For InTlS3 (R3m), the aim is a density of 6.083 g/cm³, within 0.010 g/cm³. The question is what biaxial strain in the (0001) plane gets there, and MACE-MPA-0+D3(BJ) calculations in MACE 0.3.16 answer it. Not every setting is open to calculation. Runs can be carried out at -1, 0, +1 and +2 % only.

At 0 %, the starting point, the result is 6.225 g/cm³. The result so far is too high, and physics points the way: stretching a crystal usually lowers its density. Moving accordingly to +2 % gives 6.090 g/cm³. That is within the tolerance, so the search ends after two runs.